# Tuning the minimum direct gap of HfWO5 (Pm) by biaxial strain in the (100) plane

This search looks for the biaxial strain in the (100) plane at which HfWO5 (Pm) has a minimum direct gap of 1.149 eV, within 0.040 eV. Each run uses PBE in VASP. Runs are available only at -1.5, -0.75, 0, +0.75 and +1.5 %.

Starting at 0 %, the calculation gives 0.755 eV.
This is too low. One run does not show which way to go, so a second run is made at -0.75 %. It gives 0.934 eV.
The last two runs, joined by a straight line, point to about -1.65 %. The next run is at -1.5 %, the nearest setting. It gives 1.175 eV.
This value lies close enough to the target of 1.149 eV. The search is complete.